We're looking among 9 crystals of space group P2_1/m for one with a shear modulus of 10.6 GPa, give or take 0.9 GPa. Each candidate is calculated with PET-MAD-S 1.6+D3(BJ) in UPET, one after the other. Earlier calculations give us the volume per atom for each candidate. They are collected here:

```
candidate  volume per atom (Å³)
MgCdI4                     40.2
ZrS3                       20.8
W2TeSe3                    22.0
TiS3                       18.4
AlB3P2N2                   13.1
Mo2TeSe2S                  21.4
HfTiN2Cl2                  18.0
Sb2SeSI2                   31.0
GeSn2N4                    15.1
```

The choice is guided by earlier results for crystals of space group P2_1/m, in which a larger volume per atom mostly came with a lower shear modulus.

First we calculate ZrS3. The result is 26.0 GPa. Since that's too high, we look for a larger volume per atom. For Sb2SeSI2 the volume per atom is 31.0 Å³, and the result is 10.6 GPa. That is within the tolerance, so this crystal is the one we were looking for, found after two runs.